## Finding the strain along [100] under uniaxial stress that gives ZrTi7N4 (Amm2) a target volume per atom

The question is at which strain along [100] under uniaxial stress the volume per atom of ZrTi7N4 (Amm2) reaches 13.098 Å³, within 0.008 Å³. This is answered by calculations with PET-OMat-S in UPET 0.3.1. Only a fixed set of settings can be used for the runs, namely 0, +0.8, +1.6 and +2.4 %.

The initial run was done at +1.6 % and yields 13.052 Å³. The value so far is too low. Since stretching a crystal usually gives it more volume, the next run uses +2.4 %, which gives 13.093 Å³. The target of 13.098 Å³ is thus met within tolerance, and the search stops here.